# Worked example: the pressure at which Cs2SnPbBr3Cl3 (Pm) reaches a given mean nearest-neighbour distance

We wish to know the pressure at which the mean nearest-neighbour distance of Cs2SnPbBr3Cl3 (Pm) comes to 2.95 Å, give or take 0.01 Å. Calculations with PBE+D3(BJ), carried out in VASP, will settle the question. The settings at which a run can be made are 0, 1.5, 3 and 4.5 GPa, and none besides.

A first calculation at 4.5 GPa yields 2.89 Å.

It is known that pressure usually brings the atoms closer together. With the present result too low, that points us towards 1.5 GPa, and the calculation there gives 2.95 Å.

That result is close enough to the target of 2.95 Å, and the search ends after two runs.